We are looking for a maximum zone-centre phonon frequency without LO shift of 163 cm⁻¹, within 30 cm⁻¹, among 14 crystals of space group Pm. The maximum zone-centre phonon frequency without LO shift is calculated for one crystal at a time, with MACE-MPA-0+D3(BJ) in MACE.

Earlier calculations give the bulk modulus for each candidate, as listed here.

```
candidate	bulk modulus (GPa)
ZnGa6SiN8	168.31
ZnAl6SiN8	188.60
Mo4Te6SeS	44.26
HfTiAs2Br2	30.60
Lu2AlGaIn2N6	205.49
Bi4Te3Se3	29.52
MgZn2CdSe4	53.50
BiSb3Te4Se2	33.76
Al4Ga2As3P3	89.80
MgZn2CdS4	68.90
In3SbAs2	50.50
ZnIn6SiN8	115.70
W2Mo2SeS7	65.81
PtSn3Se3S5	40.81
```

Earlier results for crystals of space group Pm show that those with a higher bulk modulus mostly have a higher maximum zone-centre phonon frequency without LO shift. We use this to guide the choice.

The first candidate is MgZn2CdSe4. Its maximum zone-centre phonon frequency without LO shift comes out as 282 cm⁻¹. Too high a result points to a lower bulk modulus, and Bi4Te3Se3, at 29.52 GPa, is calculated next, yielding 174 cm⁻¹. The result is close enough, so the search can stop here with this crystal.